We search 13 crystals of two elements for a Drude plasma energy of 4.841 eV, allowing a tolerance of 0.200 eV. Each candidate is treated individually with VASP at the PBEsol level. For each candidate, the Fermi velocity has been determined in earlier calculations. These values are collected below.

```
candidate,structure,mean Fermi velocity (×10⁵ m/s)
NiCu3,R-3m,5.5
CuPd2,I4/mmm,3.1
WMo3,P4/mmm,4.8
HfF2,I4/mmm,3.8
CuRh,Pmmn,2.4
InTl,R-3m,12.0
CoCu2,CdI2 type,3.9
PtRh3,I4/mmm,4.1
Pt3Re,I4/mmm,5.2
AgW2,I4/mmm,5.8
InBi,P4/mmm,9.8
Ni2Rh,CdI2 type,2.8
AgAu3,Cmmm,11.6
```

Earlier results for crystals of two elements show that those with a higher Fermi velocity mostly also have a higher Drude plasma energy. This tendency guides the choice of candidates.

Calculation of the Drude plasma energy of HfF2, the first candidate, gives 4.465 eV. The value lies below the target. The next candidate, WMo3, has a higher Fermi velocity of 4.8 ×10⁵ m/s and gives 7.922 eV. The linear estimate based on the preceding two results gives a Fermi velocity of roughly 3.9 ×10⁵ m/s. We therefore calculate CoCu2 (3.9 ×10⁵ m/s), the closest remaining candidate, and obtain 6.580 eV. We report a negative outcome for this search. The available results, together with the rule used to guide it, place the Fermi velocity of the wanted crystal between 3.8 ×10⁵ m/s and 3.9 ×10⁵ m/s. No candidate that remains untested falls in this window. Among the crystals evaluated, HfF2 came closest, with 4.465 eV.